The question is this. Which of 11 crystals that contain chromium has a bulk modulus of 349.01 GPa, within 10.00 GPa? The bulk modulus is calculated for one candidate at a time, with PET-OMat-S in UPET.

Each candidate's formation energy is available from earlier calculations. These values appear in the table that follows.

| candidate | formation energy (eV/atom) |
|---|---|
| Nb2Cr3Mo (R-3m) | 0.0045 |
| Cr6GeSn (P-6m2) | 0.1866 |
| NbCrC (P2/m) | -0.2577 |
| CrMo3CN3 (Pm) | -0.4101 |
| Eu2MnCrBi4 (Imm2) | -0.2529 |
| TaCr5N6 (P-6m2) | -0.6157 |
| Nb2CrMo3 (R-3m) | 0.0789 |
| HfCrSiC (R3m) | -0.3156 |
| NbCr4N5 (Immm) | -0.5356 |
| CrCdTe2 (R3m) | -0.1398 |
| Cr3Ru3P2 (Pm) | -0.0701 |

For crystals that contain chromium, earlier results indicate that the formation energy and the bulk modulus tend to move in opposite directions. This informs which candidate to try.

1. A first calculation, for NbCrC, gives a bulk modulus of 223.57 GPa.
2. The result lies below the target. We therefore turn to a crystal with a lower formation energy: NbCr4N5, at -0.5356 eV/atom. Its value is 219.75 GPa.
3. The rule of thumb fails for NbCr4N5. Its result lies further from the target. So the formation energy is only a partial guide, and the search continues. Since the value is too low, a candidate with a lower formation energy is chosen next. This is TaCr5N6, whose formation energy is -0.6157 eV/atom, and its result is 349.40 GPa.

The result matches the target of 349.01 GPa. This crystal is the one sought.